Among 9 films that contain tantalum, I looked for one with a density of states near the Fermi level of 1.2 states/eV per atom, within 0.1 states/eV per atom, calculating one at a time with PBEsol in GPAW.

I have listed the mean nearest-neighbour distance for every candidate below, as known from earlier calculations.

| candidate | crystal structure | film | mean nearest-neighbour distance (Å) |
|---|---|---|---|
| Hf2TaC3(001) | I4/mmm | 6.8 Å | 2.2190 |
| TiTa2Si6(001) | C222 | 6.6 Å | 2.5682 |
| TaMnGe4(100) | C2/m | 8.2 Å | 2.5955 |
| TaNb(010) | Cmmm | 18.6 Å | 2.7939 |
| Ta4Nb2C3(10-10) | – | 8 Å, Nb at the surface | 2.1363 |
| TaB2(11-20) | – | 9 Å, Ta at the surface | 1.9777 |
| TaNbC2(110) | P4/mmm | 4.5 Å | 2.1304 |
| TaVC2(110) | P4/mmm | 4.3 Å | 2.0628 |
| Ta5NbC6(100) | C2/m | 4.7 Å | 2.1654 |

Among films that contain tantalum, a larger mean nearest-neighbour distance has mostly gone with a higher density of states near the Fermi level in earlier results. That steered which candidate I picked next.

The first candidate was TiTa2Si6(001), and its density of states near the Fermi level came out as 1.0 states/eV per atom. That is too low, so the next candidate needed a larger mean nearest-neighbour distance: TaNb(010), with 2.7939 Å. It gave 1.3 states/eV per atom. That matches the target of 1.2 states/eV per atom, so the search among the crystals ended here after two runs.